At which biaxial strain in the (0001) plane does the strain normal to the plane of Li2TaNbS6 (R3) reach 1.55 %, within 0.10 %? We answer this with PBE calculations in SIESTA. Runs can be carried out at -2, -1, +1 and +2 % but not in between or beyond these settings.

Our first run is at +2 % and gives −1.42 %. It is well established that a crystal that is stretched in a plane usually gets thinner across it. With the current value too low, the sensible next choice is +1 %, and it yields −0.71 %. A linear estimate from the last two results puts the target near −2.2 %. We therefore run at −2 %, the closest available setting, and obtain 1.55 %. Since this lies within the tolerance, no further runs are needed.

For reference, every run described above is collected in the following table, in the order it was carried out.

| strain (%) | normal strain (%) |
|---|---|
| 2 | −1.42 |
| 1 | −0.71 |
| −2 | 1.55 |